The question for NaF (rock salt) is at which share of F replaced by Cl its lattice parameter a reaches 4.6781 Å, within 0.0500 Å. We are answering it with PBE calculations in GPAW. The available settings are 0, 25, 50, 75 and 100 %, and nothing in between can be run.

First up is the run at 75 %, which gives 5.5176 Å. Since the value is too high and one run can't show the direction, we checked 25 % as well, which gives 5.0477 Å. The value moved toward the target but fell short, so the next run is further along, at 0 %, giving 4.6957 Å. With that inside the tolerance, we can stop. The search used three runs altogether.